Finding the crystal among crystals of space group P3m1 that contain carbon with the wanted elastic constant C11

The task is to pick out, from 11 crystals of space group P3m1 that contain carbon, one with an elastic constant C11 of 340.43 GPa within 10.00 GPa. The candidates are calculated singly with r2SCAN in the unnamed plane-wave code. Here is the formation energy of every candidate, as found in earlier calculations.

| candidate | formation energy (eV/atom) |
|---|---|
| Nb2WCN2 | -0.8924 |
| Ta2WCN2 | -0.9018 |
| Hf2TiC2N | -1.3904 |
| HfAl2W3C2 | -0.2167 |
| Zr3HfAl2C2 | -0.7827 |
| ZrAl2W3C2 | -0.2079 |
| Ta2VWC2 | -0.5216 |
| TaNbC | -0.6784 |
| TiTa3Al2C2 | -0.6943 |
| Hf2WCN2 | -0.9352 |
| TiNb2SiC4 | -0.1383 |

In earlier results for crystals of space group P3m1 that contain carbon, those with a higher formation energy have tended to show a lower elastic constant C11, and we use that to choose the next candidate.

1. The search opens with Hf2TiC2N. Its elastic constant C11 is 519.53 GPa.
2. To bring the value down to the target, we chose a crystal with a higher formation energy, namely Nb2WCN2 at -0.8924 eV/atom. The result is 626.33 GPa.
3. With Nb2WCN2, the value went the wrong way. So the formation energy is only part of the picture, and we continue. To bring the value down to the target, we chose a crystal with a higher formation energy, namely TiNb2SiC4 at -0.1383 eV/atom. The result is 297.37 GPa.
4. A linear estimate from the last two results points to a formation energy near -0.2370 eV/atom. The nearest remaining candidate is HfAl2W3C2 (-0.2167 eV/atom), which gives 344.14 GPa.

This crystal meets the target of 340.43 GPa, which completes the search.